The goal is a maximum zone-centre phonon frequency without LO shift of 222.5 cm⁻¹, with a tolerance of 10.0 cm⁻¹, among 8 crystals with the rock-salt structure. We work through them one by one with PW91 calculations in SIESTA 5.4.2. So before starting, here is the bulk modulus of each candidate, as found in earlier calculations.

| candidate | bulk modulus (GPa) |
|---|---|
| ZrSi | 115.31 |
| AlAs | 82.50 |
| GaAs | 72.59 |
| TiN | 278.01 |
| ZrN | 252.73 |
| ZrAs | 122.73 |
| NbC | 301.00 |
| HfN | 273.86 |

For crystals with the rock-salt structure, the bulk modulus and the maximum zone-centre phonon frequency without LO shift have mostly risen together in earlier results: a higher bulk modulus, a higher maximum zone-centre phonon frequency without LO shift. That tells us where to look next.

The first candidate is GaAs, which gives 103.8 cm⁻¹. Too low. We go to a higher bulk modulus and take ZrAs, whose bulk modulus is 122.73 GPa. That gives 222.0 cm⁻¹. Since the result is within the tolerance of the target value, this is the crystal we wanted.